We now use VASP 6.6.1 and PBE+D3(BJ) to find out at what share of Se replaced by S the lattice parameter c of Se (Pbam) comes to 2.7194 Å, allowing a tolerance of 0.0100 Å. Runs are possible at 0, 12.5, 62.5, 75 and 100 %, and at no other settings in between or beyond these.

The first run, at 100 %, gives 2.4541 Å. Our first run sat at one end of the range of settings, and the value it gave was too low. The only way forward is towards the other end, so we try 62.5 % next and obtain 2.5600 Å. We are getting closer, but not yet there. Going further, to 12.5 %, gives 2.6902 Å. A straight line through the last two runs reaches the target at about 1 %. The nearest setting available is 0 %, which gives 2.7188 Å. This is within the tolerance, so the search ends here.

The runs discussed above are collected in the table below, in the order in which they were carried out.

```
share replaced (%)   c (Å)
100                 2.4541
62.5                2.5600
12.5                2.6902
0                   2.7188
```